Which of 8 films that contain bromine has a surface energy of 0.52 J/m², within 0.02 J/m²? We compute the surface energy one candidate at a time with MACE-MPA-0+D3(BJ) in MACE. The mean nearest-neighbour distance of each candidate is known from earlier calculations and listed below.

| candidate | crystal structure | film | mean nearest-neighbour distance (Å) |
|---|---|---|---|
| PbSbS2Br(100) | C2/m | 13.7 Å | 2.67 |
| Cs3I2Br(100) | Cmmm | 6.3 Å | 3.78 |
| K2BrCl(11-20) | R-3m | 6.8 Å | 3.15 |
| Na5Br2Cl3(100) | C2/m | 13.6 Å | 2.78 |
| CdBiS2Br(100) | C2/m | 13.3 Å | 2.62 |
| Cs2ScCoBr6(10-10) | P-3m1 | 6.6 Å | 2.85 |
| CdSbS2Br(010) | C2/m | 5.9 Å | 2.57 |
| BaBiBrO2(100) | I4mm | 6.1 Å | 2.45 |

For films that contain bromine, earlier results mostly pair a larger mean nearest-neighbour distance with a lower surface energy, and this guides the search.

The first candidate is Cs2ScCoBr6(10-10), with a surface energy of 0.19 J/m².

Too low. Next is BaBiBrO2(100), with the smaller mean nearest-neighbour distance of 2.45 Å, giving 0.90 J/m².

A straight line through the last two results puts the target at a mean nearest-neighbour distance of about 2.66 Å. Closest among those left is PbSbS2Br(100) (2.67 Å), which gives 0.38 J/m².

By a straight line through the last two results, the target lies at a mean nearest-neighbour distance of about 2.61 Å. The closest remaining crystal, CdBiS2Br(100) (2.62 Å), gives 0.52 J/m².

That matches 0.52 J/m² within tolerance, and this crystal is the one looked for, found after four runs.